This search examines 10 tin-doped crystals for a maximum gap near the Fermi level of 3.814 eV, with a tolerance of 0.090 eV. Each candidate is calculated individually with r2SCAN+rVV10, using the unnamed plane-wave code. The table below lists the distance to the site's neighbours of the candidates, taken from earlier calculations.

```json
[
  {"candidate": "ZnO", "crystal structure": "zinc blende", "defect": "Sn-doped, cell of 32 atoms", "mean distance to neighbours (Å)": 2.16},
  {"candidate": "SrAgBiSe3", "crystal structure": "P2_1/m", "defect": "Sn-doped, cell of 24 atoms", "mean distance to neighbours (Å)": 2.88},
  {"candidate": "LiNbO3", "crystal structure": "R3c", "defect": "Sn-doped, cell of 40 atoms", "mean distance to neighbours (Å)": 2.39},
  {"candidate": "Al8SbAs7", "crystal structure": "C2", "defect": "Sn-doped, cell of 32 atoms", "mean distance to neighbours (Å)": 2.70},
  {"candidate": "ZnCu2SiTe4", "crystal structure": "I-42m", "defect": "Sn-doped, cell of 32 atoms", "mean distance to neighbours (Å)": 2.77},
  {"candidate": "Ge2Sb4Te7Se", "crystal structure": "Cm", "defect": "Sn-doped, cell of 28 atoms", "mean distance to neighbours (Å)": 3.07},
  {"candidate": "ScNbO4", "crystal structure": "P2/c", "defect": "Sn-doped, cell of 48 atoms", "mean distance to neighbours (Å)": 2.06},
  {"candidate": "ZnTe", "crystal structure": "zinc blende", "defect": "Sn-doped, cell of 32 atoms", "mean distance to neighbours (Å)": 3.01},
  {"candidate": "BiSbTe2Se", "crystal structure": "P1", "defect": "Sn-doped, cell of 30 atoms", "mean distance to neighbours (Å)": 2.99},
  {"candidate": "ScTaPb2O6", "crystal structure": "Pmm2", "defect": "Sn-doped, cell of 40 atoms", "mean distance to neighbours (Å)": 2.54}
]
```

Since earlier results for tin-doped crystals show a smaller maximum gap near the Fermi level mostly where the distance to the site's neighbours is larger, the candidates are chosen with this in view. Starting with Sn-doped BiSbTe2Se, one obtains a maximum gap near the Fermi level of 0.365 eV. This is too low, so a crystal with a smaller distance to the site's neighbours is taken next. The choice is Sn-doped ScNbO4, with a distance to the site's neighbours of 2.06 Å, and it gives 3.848 eV. It is thus the crystal that was sought, and the search ends here.